The question is which share of Sn replaced by Pb brings the density of LaSnO (P4/nmm) to 7.357 g/cm³, within 0.090 g/cm³. It is answered with TM in VASP. The data set covers 0, 25, 50, 75 and 100 % and no other settings.

At 75 %, the first run gives 8.003 g/cm³. This is above the target, and the direction is not yet known. The next run is at 25 % and gives 7.096 g/cm³. A linear estimate places the target at about 39 %. So the next run is at 50 %, which gives 7.549 g/cm³. There is no setting within the tolerance. The target, 7.357 g/cm³, lies between the results for 25 % and 50 %. No other setting falls between these two. Of the two, 50 % is closer, with 7.549 g/cm³. A linear estimate for the target is about 39 %.